For ZrFe2PbO6 (R3) we search for the strain along [0001] under uniaxial stress that gives a volume per atom of 12.361 Å³ within 0.010 Å³. Each run is a PBE calculation in VASP 6.6.1. The setup allows runs at -1, 0, +1 and +2 % and at nothing in between.

The first run, at 0 %, gives 12.287 Å³. The value so far is too low. Since stretching a crystal usually gives it more volume, the next setting to try is +2 %, which gives 12.436 Å³. A linear estimate from the last two runs points to about +1.0 %. We run at the closest available setting, +1 %, and get 12.362 Å³. That meets the target of 12.361 Å³ within the tolerance, so no further runs are needed.